The target is a band gap of 0.78 eV with a tolerance of 0.10 eV, among 12 crystals that contain lithium. Calculations use PBEsol in Quantum ESPRESSO, one candidate at a time. Earlier calculations give the formation energy of each candidate:

| candidate | structure | formation energy (eV/atom) |
|---|---|---|
| KLiTaNbO6 | F-43m | -2.6144 |
| KLiS2 | P6_3/mmc | -0.9181 |
| NaLi2CuO2 | I4mm | -1.3816 |
| RbLi2CuO2 | I4mm | -1.2751 |
| LiMnPO4 | I-4 | -2.1423 |
| LiFeNi3AgO8 | R3m | -0.9922 |
| LiAl2Rh | Heusler | -0.7059 |
| Li2MnF6 | P-3m1 | -2.6587 |
| CsLiMn3O6 | C2 | -1.6946 |
| K2NaLiTa4O12 | Amm2 | -2.7235 |
| LiCd5O3F5 | R3m | -1.7125 |
| Li2LaYCu4P4 | P-3m1 | -0.8581 |

In earlier results on crystals that contain lithium, the band gap was mostly smaller for those with a higher formation energy. This trend guides the choice.

We begin with K2NaLiTa4O12. Its band gap comes out as 2.28 eV. The result lies above the target. A crystal with a higher formation energy comes next, LiCd5O3F5 (-1.7125 eV/atom), and gives 0.79 eV. The result meets the target, so this crystal ends the search.